### Locating a crystal with a given effective electron mass among crystals that contain titanium

An effective electron mass of 2.8 mₑ is wanted, within 0.1 mₑ. The candidates are 12 crystals that contain titanium. Each is calculated in turn, with revTPSS in VASP. The band gap of each candidate is known from earlier calculations. The values are listed below.

```
candidate   structure  band gap (eV)
ZrTi3O8          Immm            2.0
TiSi3O8          P2/m            1.2
Mg2ZrTiO6      P4/mmm            0.6
ZrHf2TiO8       I-42m            3.4
TiSi3Ge4        P-43m            0.4
TiGe2O6          C2/c            3.4
TiSi2SnO8        Pmmm            1.4
TiGe4SnO12         C2            3.2
ZrTiO4         I4_1md            2.4
Li2TiTeO6          R3            2.5
TiGe2SnO6      P4/mmm            1.6
Mg2TiSnO6      P4/mmm            1.1
```

Earlier results are available for crystals that contain titanium. They show that those with a larger band gap mostly have a larger effective electron mass, and the candidates are chosen accordingly. The search begins with Li2TiTeO6. It gives 1.0 mₑ. Too low a value is found. Next comes ZrHf2TiO8, whose band gap is larger, at 3.4 eV. The result is 2.8 mₑ. This crystal meets the requirement. The search is finished after two runs.